### Setting the band gap of TaVO5 (Pm) by pressure

Which pressure gives TaVO5 (Pm) a band gap of 0.850 eV? A deviation of up to 0.010 eV is accepted. The band gap is calculated with PBE in CP2K. The structures were relaxed beforehand with LDA. Runs are possible only at 0, 3, 6 and 9 GPa.

A first calculation at 0 GPa gives 0.819 eV. The result is too low, and the first run sat at the edge of the range. So only one direction is left. Running 6 GPa gives 0.968 eV. Since the target falls between the values at 0 GPa and 6 GPa, 3 GPa comes next. This gives 0.846 eV. The target is 0.850 eV, and this result lies within the tolerance. We stop here.